Screening of films with (010) faces that contain platinum for a target surface energy

Calculations with EAM in LAMMPS are performed on one candidate at a time to find which of 14 films with (010) faces that contain platinum has a surface energy of 1.83 J/m², within 0.03 J/m². The mean nearest-neighbour distance of each candidate, known from earlier calculations, is listed in the following table.

```
candidate        crystal structure   film  mean nearest-neighbour distance (Å)
TiAl2CoPt2(010)               Amm2  7.8 Å                                2.647
FeCo2Pt(010)                  C2/m  3.9 Å                                2.476
Pt2Mo(010)                    Immm  5.9 Å                                2.687
CoNi2Pt2(010)                 Imm2  7.2 Å                                2.512
Cu3AgPt2(010)                 Amm2  3.7 Å                                2.595
Fe3NiPdPt(010)                Amm2  5.5 Å                                2.529
CoCu5Pt(010)                    Cm  6.5 Å                                2.498
NiCu2Pt(010)                  C2/m  6.6 Å                                2.496
CoNiPt(010)                   Imm2  3.6 Å                                2.542
AgAu2Pt3(010)                 Amm2  4.2 Å                                2.618
Fe3CoNiPt(010)                Amm2  7.4 Å                                2.482
Al2CoPt2(010)                 Imm2  5.6 Å                                2.619
Pd3Pt2(010)                   Immm  7.9 Å                                2.698
AgAuPt2(010)                  C2/m  5.6 Å                                2.634
```

Earlier results indicate that, within films with (010) faces that contain platinum, the surface energy mostly falls as the mean nearest-neighbour distance rises: those with a larger mean nearest-neighbour distance have a lower surface energy. The search was directed on this basis.

The first crystal examined is Fe3CoNiPt(010), and its surface energy is 2.15 J/m².

To lower the result, a crystal with a larger mean nearest-neighbour distance is selected: Cu3AgPt2(010) (2.595 Å). Its calculation yields 1.95 J/m².

Linear estimation based on the previous two results points to a mean nearest-neighbour distance of about 2.663 Å. Accordingly, TiAl2CoPt2(010), with 2.647 Å, is calculated next, giving 1.67 J/m².

A straight line through the last two results places the target at a mean nearest-neighbour distance of about 2.617 Å. Of the remaining candidates, AgAu2Pt3(010) comes nearest (2.618 Å) and gives 1.82 J/m².

This crystal meets the target within the tolerance and is thus the one being looked for.